Using PBEsol in the unnamed code, candidates among 10 chlorine-doped crystals are calculated one by one until one has a change in volume per atom within 0.30 % of 1.98 %. Known distances to the site's neighbours of the candidates, from earlier calculations, are listed below.

\begin{tabular}{lrrr}
\hline
candidate & crystal structure & defect & mean distance to neighbours (Å) \\
\hline
K6Si2O7 & P2\_1/c & Cl-doped, cell of 30 atoms & 2.35 \\
Mg2GaCuSe4 & I-42m & Cl-doped, cell of 40 atoms & 2.65 \\
TiV3O8 & Cmmm & Cl-doped, cell of 24 atoms & 2.34 \\
ThGeTe & I4/mmm & Cl-doped, cell of 30 atoms & 3.45 \\
MgZn4CdO6 & Cm & Cl-doped, cell of 24 atoms & 2.42 \\
InP & rock salt & Cl-doped, cell of 32 atoms & 2.86 \\
GaInS2 & Pmn2\_1 & Cl-doped, cell of 32 atoms & 2.69 \\
TiS & NiAs type & Cl-doped, cell of 36 atoms & 2.50 \\
GeSnO4 & P2/c & Cl-doped, cell of 24 atoms & 2.37 \\
Cd5Te2SeS2 & R3m & Cl-doped, cell of 30 atoms & 2.82 \\
\hline
\end{tabular}

Earlier results for chlorine-doped crystals show that those with a larger distance to the site's neighbours mostly have a smaller change in volume per atom. This guides the choice of the next candidate. Starting with Cl-doped GeSnO4, the result is 7.43 %. Since the value is too high, the search moves to a larger distance to the site's neighbours. The choice is Cl-doped InP (2.86 Å), which gives 1.27 %. By a linear estimate from the last two results, the target lies at a distance to the site's neighbours near 2.80 Å. Closest among the rest is Cl-doped Cd5Te2SeS2, at 2.82 Å, which gives 2.13 %. Since this result meets the target within the tolerance, this crystal is the answer.